We sought, among 10 crystals that contain aluminium, a crystal with a formation energy of -0.68 eV/atom to within 0.04 eV/atom. Candidates were calculated one after another with rVV10 using VASP 6.6.1. For each candidate, the volume per atom is already available from earlier calculations and is given in the table below.

```
candidate	structure	volume per atom (Å³)
Ta2Al3Pt	R-3m	15.93
AlBAs2	P-3m1	18.92
AlN	P-6m2	12.84
AlB5As6	P-62m	20.56
Al4Ni3Ru	P4/mmm	12.63
AlGaSbAs	P3m1	27.54
Al2PN	P3m1	15.42
ZnAl2P2I2	R3m	27.59
Al4Ni3Pt	P4/mmm	12.94
ScAl2In2N5	R3m	13.73
```

The choice of candidates was guided by earlier results for crystals that contain aluminium, in which a larger volume per atom mostly goes with a higher formation energy.

1. The calculation for AlGaSbAs, taken first, gives -0.21 eV/atom.
2. To lower the result, we selected a crystal with a smaller volume per atom: AlB5As6, at 20.56 Å³. Its calculation yields 0.43 eV/atom.
3. The outcome for AlB5As6 does not follow the rule of thumb, suggesting that the volume per atom accounts for only part of the variation. With the value above the target, the search moved to Al4Ni3Ru, a crystal with a smaller volume per atom (12.63 Å³), which gives -0.68 eV/atom.

With -0.68 eV/atom, Al4Ni3Ru meets the target of -0.68 eV/atom after three runs.